The question is which of 10 crystals that contain tin has a band gap of 1.92 eV, within 0.10 eV. The band gap is calculated for one candidate at a time with MS2 in VASP 6.6.1. Before these calculations, all structures had been relaxed with PBEsol. For all candidates the mean atomic mass is known in advance, as shown in the following table.

| candidate | mean atomic mass (u) |
|---|---|
| SnSiO4 (Cmmm) | 35.13 |
| HfSnO4 (R-3m) | 60.20 |
| CuAu3Sn4 (Pmma) | 141.16 |
| Si3Sn (Imm2) | 50.74 |
| Ti2SnO6 (C222) | 34.49 |
| SnPbO3 (R3c) | 74.78 |
| Co3Au3Sn2 (P-6m2) | 125.64 |
| Ge2SnO6 (C222) | 40.00 |
| HfTiSn2O6 (I4mm) | 55.98 |
| LaRhSn (P-62m) | 120.18 |

Among crystals that contain tin, earlier results indicate that a higher mean atomic mass usually goes with a smaller band gap. That trend is used to guide the search.

The search begins with LaRhSn, for which the band gap is 0.00 eV.

Being too low, this calls for a candidate with a mean atomic mass that is lower. HfSnO4, at 60.20 u, gives 2.56 eV.

From a straight line through the last two points, the target should lie at a mean atomic mass of around 75.20 u. SnPbO3, at 74.78 u, is the closest of those left and gives 1.91 eV.

This is the one we were after, which ends the search after three runs.